Search among crystals that contain arsenic for a target minimum direct gap

The question was which of 14 crystals that contain arsenic has a minimum direct gap of 3.4 eV, within 0.1 eV. We calculated the minimum direct gap for one candidate at a time with HSE06 in the unnamed plane-wave code. Before these calculations, all structures had already been relaxed with PBE. Each candidate's mean atomic mass was available before the search:

```
candidate   structure  mean atomic mass (u)
YCd4AsO4       P4/mmm                  67.7
In4CdAs4S         R3m                  90.3
Ga4SbAsP2         R3m                  67.2
Ga2AsP            R3m                  61.3
InAs         wurtzite                  94.9
GaAs         wurtzite                  72.3
Ba2Al4AsP3       P2_1                  55.0
AlGa5As6           R3                  68.8
B6As             R-3m                  20.0
Al4SbAsP2         R3m                  45.8
GaIn4As5        I-4m2                  90.4
GaAlAs2         P-4m2                  61.6
GaInAs2           R3m                  83.6
Y2TaAsO8           Cm                  46.8
```

We used a trend from earlier results for crystals that contain arsenic: those with a higher mean atomic mass mostly have a smaller minimum direct gap.

We started with GaAs, which gave 1.0 eV.

Since the result was too low, we chose Al4SbAsP2, with a lower mean atomic mass (45.8 u). Its result was 1.3 eV.

The value was below the target. We moved to a lower mean atomic mass and took B6As (20.0 u), which gave 3.5 eV.

This crystal met 3.4 eV, which ended the search after three runs.